The search looks among 10 crystals of space group Pm-3m for one with an elastic constant C11 of 177 GPa, to within 10 GPa. Candidates are calculated one after the other with MACE-MPA-0 in MACE 0.3.16. The following values of mean nearest-neighbour distance come from earlier calculations on the candidates.

| candidate | mean nearest-neighbour distance (Å) |
|---|---|
| Ga3InB | 2.4299 |
| Sr3NiO4 | 2.5132 |
| CeB6 | 1.8332 |
| ZrHf3C4 | 2.3351 |
| Mg4Se3S | 2.7182 |
| Bi | 3.2744 |
| Eu3CdO4 | 2.5088 |
| Cu3HgC | 2.1662 |
| K3AuO | 2.8531 |
| GaFe3N | 2.0346 |

For crystals of space group Pm-3m, earlier results suggest that the elastic constant C11 is mostly lower where the mean nearest-neighbour distance is larger. The choice of candidates follows this trend. For the first candidate, ZrHf3C4, the result is 556 GPa. Since the value is too high, the search turns to a larger mean nearest-neighbour distance, choosing K3AuO (2.8531 Å). It gives 37 GPa. A straight line through the last two results puts the target at a mean nearest-neighbour distance of about 2.7134 Å. Among the crystals left, Mg4Se3S comes nearest, at 2.7182 Å, and gives 119 GPa. By a linear estimate from the last two results, the target lies near a mean nearest-neighbour distance of 2.6228 Å. The closest remaining candidate is Sr3NiO4 (2.5132 Å), which gives 180 GPa. That matches the target of 177 GPa, and the search stops with this crystal.